The task is to find the biaxial strain in the (0001) plane that brings the maximum zone-centre phonon frequency without LO shift of ZnSiO3 (R32) to 811.79 cm⁻¹ within 1.00 cm⁻¹. I use PBEsol in VASP for each run. For the calculations, I am limited to -1.5, -1, -0.5 and 0 %.

The first run, at 0 %, gives 794.86 cm⁻¹.

Starting from the extreme setting gave a value that is too low, so I move inward to -1 %. The result is 811.61 cm⁻¹.

This satisfies the tolerance, so no further run is needed.